### Finding the pressure that gives AlGa2B3N6 (R3) a set minimum direct gap

The pressure is sought at which the minimum direct gap of AlGa2B3N6 (R3) comes to 1.684 eV (tolerance 0.040 eV). Method: LDA in CP2K. The geometries come from an earlier relaxation with rev-vdW-DF2. Runs are possible only at 0, 1.5, 3 and 6 GPa.

The run at 0 GPa comes out at 2.133 eV. Since the first run, at an end setting, already gave a value that is too high, only one side is left. Next: 1.5 GPa, giving 1.822 eV. The trend is right but too small, so 3 GPa follows and gives 1.603 eV. No setting meets the tolerance. 1.5 GPa and 3 GPa are neighbours whose results bracket 1.684 eV, and the closer one is 3 GPa (1.603 eV). Linear interpolation puts the target near 2.4 GPa.